# Search for a target density of states near the Fermi level among crystals of space group P-3m1 that contain nitrogen

The aim was to find which of 11 crystals of space group P-3m1 that contain nitrogen has a density of states near the Fermi level of 0.449 states/eV per atom, within 0.007 states/eV per atom. Candidates were calculated one after another using r2SCAN in VASP. The crystal structures had been relaxed beforehand with a different method, PBEsol.

The following table lists the mean atomic mass, which is known for every candidate.

```
candidate  mean atomic mass (u)
Ti4In2CN                     56
Ti2MoN3                      39
Nb3CN2                       53
Hf2TaC2N                     96
CrMoN2                       44
Ti2WN3                       54
Zr2NbN3                      53
ZrVN2                        43
Ti2NbN3                      38
HfNb2N3                      68
Hf2NbN3                      82
```

For crystals of space group P-3m1 that contain nitrogen, earlier results indicate that the density of states near the Fermi level is mostly lower where the mean atomic mass is higher. The choice of candidates follows this trend.

The first candidate was Hf2TaC2N, with a density of states near the Fermi level of 0.231 states/eV per atom.

To raise the result, the next candidate needed a lower mean atomic mass. Ti4In2CN, with 56 u, gave 0.387 states/eV per atom.

The last two results define a straight line that reaches the target at a mean atomic mass of about 40 u. The nearest remaining candidate, Ti2MoN3 with 39 u, gave 0.488 states/eV per atom.

A straight line through the last two results puts the target at a mean atomic mass of about 46 u. Of the remaining candidates, CrMoN2 comes nearest, at 44 u, and it gave 0.626 states/eV per atom.

For CrMoN2, the result went in the wrong direction. The mean atomic mass alone therefore does not settle the outcome. With the result above the target, we turned to Ti2WN3, whose mean atomic mass of 54 u is higher. It yielded 0.454 states/eV per atom.

It is therefore the crystal that was looked for. The search required five runs.